Screening crystals of space group P2_1/m by maximum zone-centre phonon frequency without LO shift

Among 10 crystals of space group P2_1/m, we search for one whose maximum zone-centre phonon frequency without LO shift is 606 cm⁻¹ within 30 cm⁻¹. The candidates are calculated one by one with PBEsol, using VASP. The candidates and their mean nearest-neighbour distance, as known from earlier calculations, are these:

| candidate | mean nearest-neighbour distance (Å) |
|---|---|
| LaScO3 | 2.086 |
| NaHO | 1.419 |
| Si2CN4 | 1.578 |
| PbSO3 | 1.748 |
| HfTiSiGe | 2.553 |
| CoNiSiGe | 2.280 |
| PdPtSi2 | 2.425 |
| Ge2SnN4 | 1.865 |
| SrSO3 | 1.752 |
| LaAlO3 | 1.910 |

In crystals of space group P2_1/m, as earlier results show, the maximum zone-centre phonon frequency without LO shift mostly decreases as the mean nearest-neighbour distance becomes larger. This served as our guide in the search.

Our first candidate, HfTiSiGe, gives a maximum zone-centre phonon frequency without LO shift of 437 cm⁻¹.

The last result falls short, so we go to PdPtSi2, where the mean nearest-neighbour distance is smaller (2.425 Å). The calculation gives 394 cm⁻¹.

Against expectation, PdPtSi2 took us further from the target. The mean nearest-neighbour distance is clearly not the only factor, so we keep searching. To bring the value up, we take CoNiSiGe, which has a smaller mean nearest-neighbour distance (2.280 Å). This gives 412 cm⁻¹.

The result is below the target. We therefore pick LaScO3, whose mean nearest-neighbour distance is smaller at 2.086 Å, and obtain 601 cm⁻¹.

This is the crystal we were looking for, so the search ends here.